Determination of the biaxial strain in the (001) plane at which PdSi (Pnma) attains a specified in-plane stress

For PdSi (Pnma), the biaxial strain in the (001) plane is to be found at which the in-plane stress equals −3.2 GPa within 0.3 GPa. Runs are made with PET-OMAD-S in UPET. The available settings are restricted to -1.5, -0.75, +0.75 and +1.5 %.

Starting at −0.75 %, the calculation yields −1.6 GPa. The current value being too high, the next setting is taken on the side indicated by the fact that more stretching needs more tensile stress. At −1.5 %, −3.1 GPa is found. The result agrees with the target, −3.2 GPa, to within the tolerance. The search is therefore stopped.